Using PBEsol in VASP, we calculate the formation energy of 12 crystals that contain gallium one at a time until one reaches -0.34 eV/atom, within 0.07 eV/atom. Each candidate's mean atomic mass, known beforehand, appears in the table below.

| candidate | structure | mean atomic mass (u) |
|---|---|---|
| GaSbO4 | C2/m | 42.6 |
| Y2Sc2GaN5 | Cm | 40.7 |
| AlGa3SbPN2 | Cm | 52.1 |
| Al2Ga2Bi2O9 | Pbam | 50.4 |
| Al2Ga5As4P3 | R3m | 56.8 |
| Ga2InBi3 | P3m1 | 146.9 |
| ScZnGaC2 | P-4m2 | 40.8 |
| AlGa5Sb6 | P3m1 | 92.2 |
| GaInAsP3 | P3m1 | 58.7 |
| Mn2GaAu | P4/mmm | 94.1 |
| AlGaO3 | cubic perovskite | 28.9 |
| Ga4Te2SeS | Cm | 80.6 |

Earlier results for crystals that contain gallium show that those with a higher mean atomic mass mostly have a higher formation energy. This trend guides the choice among the candidates. The first candidate is GaInAsP3, and its formation energy comes out as -0.03 eV/atom. As the value is too high, the next candidate should have a lower mean atomic mass. For Al2Ga2Bi2O9, with 50.4 u, the calculation gives -2.15 eV/atom. Fitting a straight line to the last two results places the target at a mean atomic mass of about 57.5 u. Among those left, Al2Ga5As4P3 with 56.8 u comes closest, and the calculation returns -0.38 eV/atom. That crystal meets the target within the tolerance, so the search concludes here, having taken three runs.